**Mean nearest-neighbour distance of Ni2Si (antifluorite) as a function of thickness of a film with (110) faces**

At which thickness of a film with (110) faces does the mean nearest-neighbour distance of Ni2Si (antifluorite) reach 2.2791 Å, within 0.0008 Å? PBE calculations in the unnamed code are used to find out. Runs are available only at 5.6, 9.4, 13.2 and 16.9 Å.

A first calculation at 5.6 Å yields 2.2633 Å. A run at one limit of the range gave a value that is too low. The search can only move inward from there. Next comes 9.4 Å, with a result of 2.2792 Å. The value falls inside the tolerance, and the search ends here.